**Searching crystals that contain oxygen for a target bulk modulus**

Which of 9 crystals that contain oxygen has a bulk modulus of 28.5 GPa, within 5.0 GPa? The bulk modulus is calculated with PBEsol in GPAW for one candidate at a time. From earlier calculations, the formation energies of the candidates are as follows.

<table>
<tr><th>candidate</th><th>structure</th><th>formation energy (eV/atom)</th></tr>
<tr><td>TiBiO3</td><td>cubic perovskite</td><td>-2.047</td></tr>
<tr><td>Ca4Se3O</td><td>Pm-3m</td><td>-2.027</td></tr>
<tr><td>LaLuO3</td><td>P6_3/mmc</td><td>-3.502</td></tr>
<tr><td>MgZnO2</td><td>R3m</td><td>-2.045</td></tr>
<tr><td>RbKSn2O3</td><td>R-3m</td><td>-1.475</td></tr>
<tr><td>AlCuO2</td><td>R-3m</td><td>-2.084</td></tr>
<tr><td>MgAl4PbO8</td><td>F-43m</td><td>-2.581</td></tr>
<tr><td>Hf2GeSnO8</td><td>Cmm2</td><td>-2.572</td></tr>
<tr><td>Ca3PbO</td><td>Pm-3m</td><td>-1.631</td></tr>
</table>

Among crystals that contain oxygen, a higher formation energy has mostly gone together with a lower bulk modulus in earlier results, and the choice of candidates follows this trend.

Hf2GeSnO8 is taken first, with a result of 218.9 GPa.

Too high a result calls for a higher formation energy. The choice falls on RbKSn2O3, whose formation energy is -1.475 eV/atom, and it gives 28.2 GPa.

With this result the search is complete after two runs, and this crystal is the one sought.